We sought the pressure at which the minimum direct gap of HfTiO4 (I-4m2) reached 2.582 eV to within 0.006 eV, using LDA calculations in FLEUR MaX-R8.1. The available runs covered 0, 5, 10 and 20 GPa and no other settings.

The first run, at 0 GPa, gave 2.518 eV. With the first run at one end of the range and its value too low, the remaining settings all lay on one side. We ran 5 GPa next and obtained 2.555 eV. Following a straight line through the previous two runs to about 8.6 GPa, we ran at the nearest setting, 10 GPa, and obtained 2.584 eV. It was within the tolerance, so the search stopped there.